## Finding the biaxial strain in the (100) plane at which TeSeO4 (Ima2) reaches a target band gap

Goal: find the biaxial strain in the (100) plane that gives TeSeO4 (Ima2) a band gap of 3.248 eV, to within 0.020 eV. Method: r2SCAN in GPAW. Only -4.5, -3, -1.5 and 0 % can be used as settings.

First run: 0 %. Result: 3.334 eV. The first run used the setting at one end of the range, and its value came out too high. Only settings on one side remain, so −1.5 % is next. It gives 3.248 eV. This meets the target of 3.248 eV. The search took two runs.